Screening crystals of space group I-4m2 that contain arsenic for a desired Young's modulus

Which of 14 crystals of space group I-4m2 that contain arsenic has a Young's modulus of 70 GPa, within 4 GPa? The Young's modulus is calculated with r2SCAN in the unnamed plane-wave code, one candidate at a time.

Values of mean nearest-neighbour distance from prior calculations are available for all candidates:

| candidate | mean nearest-neighbour distance (Å) |
|---|---|
| SrVNiAs2 | 2.5927 |
| Ga3SbAs2 | 2.5030 |
| SrTaNiAs2 | 2.6658 |
| Ga3BiAs2 | 2.5252 |
| AlGa2As3 | 2.4544 |
| SrNiWAs2 | 2.6195 |
| SrTiNiAs2 | 2.6325 |
| In3AsP2 | 2.5773 |
| Lu2VAsO8 | 1.7881 |
| In5As2P3 | 2.5814 |
| Ga3As2P | 2.4131 |
| In2CuAsSe2 | 2.5298 |
| Sc2AsPO8 | 1.7013 |
| Al3As2P | 2.4207 |

The choice is guided by earlier results for crystals of space group I-4m2 that contain arsenic: in these, a larger mean nearest-neighbour distance mostly accompanies a lower Young's modulus. The first candidate is Ga3SbAs2, whose Young's modulus comes out as 104 GPa. The value lies above the target. The next candidate has a larger mean nearest-neighbour distance: SrTaNiAs2, at 2.6658 Å, which gives 73 GPa. This crystal is the one sought, and the search ends here.